A density of states near the Fermi level to order: picking from crystals that contain ruthenium

The search covers 8 crystals that contain ruthenium, looking for one with a density of states near the Fermi level of 0.36 states/eV per atom, within 0.05 states/eV per atom. Each candidate is calculated separately with LDA in SIESTA. The atomic positions and cell shapes were taken from PBEsol relaxations done beforehand.

The mean atomic masses of all candidates are known from the start:

```
candidate	structure	mean atomic mass (u)
NiRu3Si4	Pm	59.28
MgRu2	cubic Laves	75.48
NiRuSi4	R-3m	45.35
Sr2TiRuO6	P4/mmm	42.02
Ta3Nb2Ru5	P4/mmm	123.40
CoNiRu	I4mm	72.90
CoRu7	Amm2	95.80
IrRu3Ge4	R3	98.24
```

A pattern from earlier results for crystals that contain ruthenium helps here: those whose mean atomic mass is higher mostly have a density of states near the Fermi level that is higher. First up is Ta3Nb2Ru5, which gives 1.01 states/eV per atom. The value is above the target, so the next choice is CoRu7, with a lower mean atomic mass of 95.80 u, and it gives 0.94 states/eV per atom. The result lies above the target. We move to a crystal with a lower mean atomic mass, CoNiRu (72.90 u), and get 1.61 states/eV per atom. With CoNiRu, the result drifts away from the target instead of toward it, so factors besides mean atomic mass play a part. The search moves on. Since the result is too high, the search turns to Sr2TiRuO6, whose mean atomic mass is lower at 42.02 u. Its result is 0.36 states/eV per atom. That matches the target of 0.36 states/eV per atom within the tolerance, so the search ends with this crystal.